### Choice of pressure for a required lattice parameter b in Co4Ni5Cu3 (Pmm2)

This memo tracks a search on Co4Ni5Cu3 (Pmm2). The pressure is varied until the lattice parameter b is 3.5407 Å within 0.0050 Å. All runs use r2SCAN in VASP 6.6.1. The run grid is fixed at 0, 5, 10, 15 and 20 GPa. Points between these settings cannot be run.

The first run is at 0 GPa. It gives 3.5691 Å.

The value so far is too high. Since pressure usually shortens the lattice parameters, the next setting is 5 GPa. It gives 3.5431 Å.

The result is close enough to 3.5407 Å. The search ends here, after two runs.